Using PET-OMAD-S+D3(BJ) in UPET 0.3.1, we calculate the density of Li5AgCl6 (C2/m) at several settings of the biaxial strain in the (010) plane, looking for the one that gives 3.104 g/cm³ within 0.007 g/cm³. Runs are available at -2, -1, 0, +1 and +2 % and at no other settings.

To begin, we try 0 %. The result is 3.029 g/cm³.

Our current value is too low. Because stretching a crystal usually lowers its density, the next run uses -1 %, and the result is 3.066 g/cm³.

The straight line through our last two points crosses the target near -2.0 %. Running at -2 %, the closest setting, gives 3.103 g/cm³.

This lies within the tolerance, so we are done.